This section reports on a search for the biaxial strain in the (010) plane at which NbVO4 (Cmmm) attains a volume per atom of 11.09 Å³, with a tolerance of 0.03 Å³. All runs use PBEsol in Quantum ESPRESSO. Runs are possible at 0, +1, +2 and +3 % and at no other settings.

The initial run was made at +1 % and produced 10.93 Å³.
It is established that stretching a crystal usually gives it more volume. Given that the value so far is too low, the next setting to examine is +3 %, and its result is 11.27 Å³.
A linear estimate from the last two results places the target at about +1.9 %. The run was made at +2 %, the closest setting available, and yielded 11.10 Å³.
The result is within the tolerance, so no further runs are required.